The question is which pressure brings the change in volume per atom of TiSi2C3 (P3m1) to -7.0 %, within 0.3 %. Each run uses PET-MAD-S 1.6 in UPET 0.3.1. Only the settings 5, 10, 15 and 20 GPa are available for runs.

A first calculation at 20 GPa yields -9.1 %.

The first run sat at the edge of the settings and fell short. Only one side is left to try. 15 GPa comes next and yields -7.1 %.

That meets the target of -7.0 % within tolerance. The search stops here, after two runs.